The search runs over 9 crystals of space group Pnma that contain selenium. The target density is 6.010 g/cm³, within 0.040 g/cm³. One candidate at a time gets an r2SCAN+rVV10 calculation in the unnamed code. Each candidate comes with a known mean atomic mass. The table shows these values.

| candidate | mean atomic mass (u) |
|---|---|
| SnSe | 99 |
| Sc2Se3 | 65 |
| GeSe | 76 |
| Sb2Se3 | 96 |
| Ga2Se3 | 75 |
| In2Se3 | 93 |
| As2Se3 | 77 |
| SnSeO4 | 44 |
| Se2C | 57 |

For crystals of space group Pnma that contain selenium, a higher mean atomic mass mostly goes with a higher density. That is what earlier results show. So it guides which candidate we pick. The first candidate is SnSeO4. Its density comes out at 4.771 g/cm³. We fell short. So we pick Ga2Se3, which has a higher mean atomic mass of 75 u. The result is 4.835 g/cm³. Below target. We go to SnSe, with its higher mean atomic mass of 99 u, and get 6.012 g/cm³. That is close enough to the target. This crystal is the one, and it took three runs to find.